### Search for a target mean nearest-neighbour distance among crystals that contain silicon

The question is which of 10 crystals that contain silicon has a mean nearest-neighbour distance of 2.413 Å, within 0.020 Å. The mean nearest-neighbour distance is calculated for one candidate at a time with r2SCAN+D3(BJ) in GPAW 26.7.0.

The table below gives the known mean atomic mass of every candidate.

| candidate | mean atomic mass (u) |
|---|---|
| CdAu2SiTe4 (I-42m) | 130.60 |
| CdSiN2 (P-6m2) | 42.13 |
| SiSn3Se4S4 (P-3m1) | 69.03 |
| ZrSiTe (P4/nmm) | 82.30 |
| SiI3 (C2/m) | 102.20 |
| SiGeBi2Te6 (P31m) | 128.43 |
| MgSiAs2 (P3m1) | 50.56 |
| SiS2 (P4_2/nmc) | 30.74 |
| SiI4 (P-43m) | 107.14 |
| SiSnSe3S (P3m1) | 69.29 |

The choice of the next candidate is guided by earlier results for crystals that contain silicon, in which a higher mean atomic mass is mostly accompanied by a larger mean nearest-neighbour distance.

The first calculation concerns CdSiN2. Its mean nearest-neighbour distance comes out at 1.936 Å. This is below the target, so a crystal with a higher mean atomic mass is taken next. The choice is SiI4, whose mean atomic mass is 107.14 u, and it gives 2.445 Å. From the last two results, a straight line gives a mean atomic mass of about 103.05 u as the estimate for the target. The candidate closest to it among those remaining is SiI3 (102.20 u), for which the calculation gives 2.422 Å. This satisfies the tolerance, so the crystal is the one sought. The search required three runs in total.